Screening crystals of three elements for a given effective hole mass

The aim is to find, among 13 crystals of three elements, one with an effective hole mass of 1.139 mₑ to within 0.070 mₑ. Each candidate is calculated in turn with r2SCAN in the unnamed code.

Earlier calculations give the minimum direct gap of each candidate:

```json
[
  {"candidate": "Sr3TeO6 (R-3)", "minimum direct gap (eV)": 4.443},
  {"candidate": "SrSnO3 (P6_3mc)", "minimum direct gap (eV)": 3.043},
  {"candidate": "Al5As2P3 (I-4m2)", "minimum direct gap (eV)": 1.907},
  {"candidate": "Al2In3As5 (Imm2)", "minimum direct gap (eV)": 0.939},
  {"candidate": "MgZn2Te3 (Imm2)", "minimum direct gap (eV)": 2.117},
  {"candidate": "Sc4GaN5 (R-3m)", "minimum direct gap (eV)": 1.731},
  {"candidate": "BaSrO2 (R-3m)", "minimum direct gap (eV)": 3.030},
  {"candidate": "Ag2SiSe3 (Cmc2_1)", "minimum direct gap (eV)": 1.245},
  {"candidate": "YSc4N5 (I4/m)", "minimum direct gap (eV)": 1.001},
  {"candidate": "ScIn5N6 (P31m)", "minimum direct gap (eV)": 0.987},
  {"candidate": "Si5Ge6Sn (C2)", "minimum direct gap (eV)": 0.784},
  {"candidate": "LiInTe2 (R3m)", "minimum direct gap (eV)": 0.369},
  {"candidate": "Zr2Sn3O10 (Cmmm)", "minimum direct gap (eV)": 3.105}
]
```

In earlier results for crystals of three elements, the minimum direct gap and the effective hole mass mostly rose together, with a larger minimum direct gap matching a larger effective hole mass. This informs which candidate comes next. First, Sr3TeO6: the result is 2.099 mₑ. The result exceeds the target. We move to a smaller minimum direct gap and take BaSrO2 (3.030 eV), which yields 1.137 mₑ. That meets the target of 1.139 mₑ within the tolerance. The search ends here, after two runs.